### Search for the share of O replaced by N that gives YNbO4 (C2/c) the wanted maximum gap near the Fermi level

Using the unnamed code with r2SCAN, a series of runs for YNbO4 (C2/c) was made to locate the share of O replaced by N that gives a maximum gap near the Fermi level of 2.06 eV to within 0.09 eV. Runs are restricted to 0, 3.12, 6.25 and 12.5 %.

At 6.25 %, the initial value is 2.30 eV.

A second run at 12.5 % is needed, since the first value lies above the target and says nothing about the direction. It returns 2.07 eV. Since this is within the tolerance, no further runs are needed, and the search is complete after two runs.